Which of 12 point defects in crystals that contain selenium has a change in volume per atom of −0.94 %, within 0.10 %? The candidates were calculated one at a time with PBE+D3(BJ) in VASP 6.6.1 to answer this. Earlier calculations give the distance to the site's neighbours of every candidate, and these values are collected in the following table.

| candidate | crystal structure | defect | mean distance to neighbours (Å) |
|---|---|---|---|
| Sb2TeSe2 | R3m | As-doped, cell of 35 atoms | 2.736 |
| VMoSeS3 | P3m1 | Sb-doped, cell of 24 atoms | 2.812 |
| Zr2Pt3Se8S2 | P-3m1 | Br-doped, cell of 45 atoms | 2.836 |
| BiSbTe2Se | R3m | S-doped, cell of 35 atoms | 2.981 |
| ScAsTeSe2 | R3m | I-doped, cell of 35 atoms | 2.946 |
| ZrHfSeS3 | Pm | Cl-doped, cell of 24 atoms | 2.689 |
| Se | P3_221 | 11.1% Sb | 2.669 |
| ZrPtSe4 | P-3m1 | In-doped, cell of 24 atoms | 2.703 |
| NbMoTe2Se2 | P-6m2 | 25% V | 2.535 |
| PtSnSe2S2 | P3m1 | P-doped, cell of 24 atoms | 2.393 |
| Ti2TeSe2S | P-3m1 | 25% P | 2.384 |
| VMoSe4 | P-6m2 | Cr-doped, cell of 24 atoms | 2.452 |

For point defects in crystals that contain selenium, previous results indicate that the change in volume per atom is mostly larger when the distance to the site's neighbours is larger, and the search made use of this.

The first calculation, for NbMoTe2Se2 with 25% V, gives a change in volume per atom of −0.78 %. To bring the value down, the search moves to a smaller distance to the site's neighbours and takes Cr-doped VMoSe4 (2.452 Å), which gives −0.95 %. This is the crystal that was sought, and the search ends here.